We search for the biaxial strain in the (110) plane that brings the density of Mg2NF (I4_1/amd) to 3.20 g/cm³ ± 0.01 g/cm³, using PBEsol in VASP 6.6.1. Calculations are available only at -2, -1, 0, +1 and +2 %.

The search begins at 0 %, with a result of 3.10 g/cm³.

Because stretching a crystal usually lowers its density, a value that is too low points to -2 % as the next setting. That run gives 3.20 g/cm³.

This is within the tolerance, so the search ends after two runs.